# Searching crystals of space group Pmmm for a target lattice parameter a

Target: a lattice parameter a of 3.81 Å, within 0.03 Å. Candidates: 12 crystals of space group Pmmm. Method: LAK in VASP, one crystal per run. The mean atomic mass is already known for every candidate and is listed below.

```
candidate	mean atomic mass (u)
Ta2Ni3Ru3	105
ZrHf2TiO8	52
TiPtSi2	75
Ta2SiGe	116
Pb2SeS	131
Ta2Co3Ru3	105
Mg3ZnO4	25
HfTiO4	48
NbAlB4	27
HfTaSi2	104
TaVSi2	72
TaCoIrRu	133
```

Earlier results for crystals of space group Pmmm show that those with a higher mean atomic mass mostly have a larger lattice parameter a. We use this to guide the choice of the next candidate.

We start with Ta2Ni3Ru3. It gives 3.75 Å.

Since the value is too low, the next choice is Ta2SiGe, whose mean atomic mass of 116 u is higher. It yields 3.61 Å.

The rule of thumb failed for Ta2SiGe, whose result moved away from the target. Mean atomic mass is only part of the picture, and the search goes on. To bring the value up toward the target, we try a higher mean atomic mass. TaCoIrRu, at 133 u, gives 3.79 Å.

This is close enough to the target, and the search among the candidates ends here after three runs.